To find the biaxial strain in the (111) plane that gives InP (zinc blende) a mean nearest-neighbour distance of 2.5773 Å (within 0.0006 Å), I ran tblite with GFN1-xTB at several settings. We can only run it at -0.75, 0, +0.75 and +1.5 %.

I started at 0 %. That gave 2.5872 Å.

The value so far is too high. We know that stretching a crystal usually moves its atoms apart. So I tried -0.75 % next. It gives 2.5774 Å. This lies within the tolerance of the target. The search took two runs.